A value of the pressure is looked for at which the lattice parameter b of NaScHf2O6 (Pmm2) lies within 0.004 Å of 8.133 Å. The calculations are done in UPET 0.3.1 with PET-MAD-S 1.6. Runs are restricted to a fixed set of settings, namely 0, 1.5, 3 and 4.5 GPa.

A value of 8.222 Å is found in the first run, which is made at 0 GPa. A value that is too high has been obtained. As pressure usually shortens the lattice parameters, the next run is made at 1.5 GPa. This run yields 8.190 Å. If a straight line is drawn through the last two results, the target is reached at about 4.2 GPa. The run is made at the nearest available setting, 4.5 GPa, and gives 8.133 Å. The result is close enough to the target, 8.133 Å, and no further runs are needed. In total, three runs were made.